Goal of this workflow: among 12 crystals of space group C2/m, find one whose Debye temperature is within 20 K of 402 K. The candidates are calculated one at a time in SevenNet 0.13.0 at the SevenNet-l3i5 level.

Each candidate's volume per atom is known from previous calculations and is listed below.

| candidate | volume per atom (Å³) |
|---|---|
| Ba2SO5 | 18.52 |
| Ta2Nb3P5 | 16.31 |
| Hf3SiGe2N8 | 11.58 |
| Lu3In2N5 | 13.24 |
| ZrHfTi2N4 | 10.83 |
| Co2Rh3Ru | 13.18 |
| HfSnO4 | 14.20 |
| TaPb2SbS6 | 25.03 |
| Cr2Al2C3 | 10.24 |
| Ag3Au5Sn8 | 23.80 |
| Ag2Sb8O21 | 12.04 |
| CoAu2Rh | 15.57 |

Earlier results for crystals of space group C2/m show that those with a larger volume per atom mostly have a lower Debye temperature. This guides which candidate to try next.

We start with Ag3Au5Sn8, which gives 140 K. Since we fell short, the next choice is CoAu2Rh, with a smaller volume per atom of 15.57 Å³. Its result is 221 K. Too low, so we pick a candidate with a smaller volume per atom. Cr2Al2C3 has 10.24 Å³ and gives 575 K. Drawing a straight line through the two latest results, we expect the target near a volume per atom of 12.84 Å³. The closest remaining candidate is Co2Rh3Ru (13.18 Å³), which gives 344 K. Going by a straight line through the last two points, the target should sit at a volume per atom of about 12.44 Å³. The best match still available is Ag2Sb8O21, with 12.04 Å³. Its result is 402 K. Since the value is within the tolerance, this is the crystal the search was meant to find.